At what biaxial strain in the (0001) plane does the volume per atom of Zr3CoNi2Si3 (P3m1) come to 16.450 Å³ (within 0.020 Å³)? To find out, we ran PET-MAD-S 1.6 calculations in UPET 0.3.1. Only a fixed set of settings is available for runs, namely -3, -2, -1 and 0 %.

At −2 %, the first calculation gives 16.373 Å³. We know that stretching a crystal usually gives it more volume. With the current value too low, that points toward 0 %, which comes out at 16.570 Å³.

The last two runs, joined by a straight line, point to about −1.2 %. So we take −1 %, the closest available setting, which gives 16.462 Å³. This is close enough to the target of 16.450 Å³, which ends the search after three runs.